**Adjusting biaxial strain in the (001) plane to reach a target volume per atom in SnPb4Se5 (I4/mmm)**

For SnPb4Se5 (I4/mmm), the biaxial strain in the (001) plane is varied until the volume per atom comes to 28.34 Å³ within 0.10 Å³, with each run calculated by PBEsol in VASP 6.6.1. At present, the calculations can be carried out at -1.2, 0, +1.2 and +2.4 % only.

A first run at -1.2 % comes out at 27.38 Å³. Our value at this stage is too low, and stretching a crystal usually gives it more volume. The next setting is therefore +1.2 %, with a result of 28.61 Å³. The results at -1.2 % and +1.2 % lie on either side of the target. A run at 0 %, between them, gives 27.99 Å³. No available setting gives a result within the tolerance. The target 28.34 Å³ falls between the results for 0 % and +1.2 %, two neighbours, and +1.2 % comes closest at 28.61 Å³. Interpolating in a straight line gives about +0.7 %.